**Finding a crystal with a given ionisation energy among films that contain aluminium**

We are looking for an ionisation energy of 6.01 eV, within 0.05 eV, among 12 films that contain aluminium. The ionisation energy is calculated for one crystal at a time, with LDA in GPAW. Before these calculations, the crystal structures had been relaxed with PBEsol. Earlier calculations give the band gap for each candidate, as listed here.

```
candidate        crystal structure                    film  band gap (eV)
AlCuSe2(110)                 I-42d                   5.9 Å            0.6
AlGaPN(11-20)                 P3m1                   3.5 Å            2.5
TaAlO4(100)                   C2/m                  11.6 Å            3.7
AlGaAsN(11-20)                P3m1                   7.1 Å            0.5
AlGaAsP(11-20)                   –   8 Å, P at the surface            1.1
Al3SbAsP(010)                   Cm                   8.2 Å            1.0
AlGaSbAs(11-20)                  –  8 Å, Sb at the surface            0.4
InAlN2(110)                  I-42d                  10.0 Å            1.0
AlP(110)               zinc blende                  15.5 Å            1.1
Al2GaP2N(100)                 Imm2                   5.4 Å            0.2
GaAlAs2(110)                Pmn2_1                   7.2 Å            0.6
Al2O3(0001)                   R-3c                   4.3 Å            3.5
```

For films that contain aluminium, earlier results show the band gap and the ionisation energy mostly rising together, so a larger band gap suggests a higher ionisation energy. That guides our choice.

Our first calculation is for GaAlAs2(110), and it gives an ionisation energy of 4.55 eV. Being below the target, the result points to a larger band gap. For AlGaPN(11-20) (band gap 2.5 eV), the calculation gave 5.84 eV. This is too low, so a crystal with a larger band gap is chosen next: Al2O3(0001), with a band gap of 3.5 eV. It gives 5.98 eV. This crystal fits the target, and the search is done.